## The density of states near the Fermi level of ZrNi (Cmcm) as a function of thickness of a film with (001) faces: work so far

The question for ZrNi (Cmcm) is at which thickness of a film with (001) faces its density of states near the Fermi level reaches 1.015 states/eV per atom, within 0.010 states/eV per atom. We answer it with r2SCAN calculations in VASP 6.6.1. Before these calculations, the structures had already been relaxed with PBE. We can run the calculation at 6.1, 8.1, 10.2 and 12.2 Å, but not at settings between these values.

The first run, at 8.1 Å, gives 0.876 states/eV per atom. The result falls short of the target, but one run alone cannot show which way to move. We therefore ran 10.2 Å, which gives 0.797 states/eV per atom. That moved away from the target, so we turned around and ran 6.1 Å, which gives 1.015 states/eV per atom. That result falls inside the tolerance, and the search ends after three runs.